I want to find the strain along [001] under uniaxial stress at which Sb2Se3 (Pnma) has a mean nearest-neighbour distance of 2.714 Å, within 0.001 Å. For this, I run rVV10 calculations in the unnamed plane-wave code. I can run the calculations only at the following settings: -2, -1, 0, +1 and +2 %.

I begin with a run at 0 % and obtain 2.717 Å.

This is too high. With only one run, I cannot tell which way to go, so I try +1 % next. It gives 2.714 Å.

With this the target is met, and I close the search after two runs.